Biaxial strain in the (001) plane required for a target density in Si (Ia-3)

This section finds, by PET-MAD-S 1.6 calculations in UPET 0.3.1, the biaxial strain in the (001) plane at which the density of Si (Ia-3) comes within 0.008 g/cm³ of 2.424 g/cm³. Calculations are available only at -1.5, 0, +1.5 and +3 %.

The search begins at +1.5 % with a result of 2.484 g/cm³.

The result is too high. The next setting, +3 %, was taken on the side indicated by the fact that stretching a crystal usually lowers its density. It gave 2.429 g/cm³. The value of 2.429 g/cm³ at +3 % lies within the tolerance, and the search ends after two runs.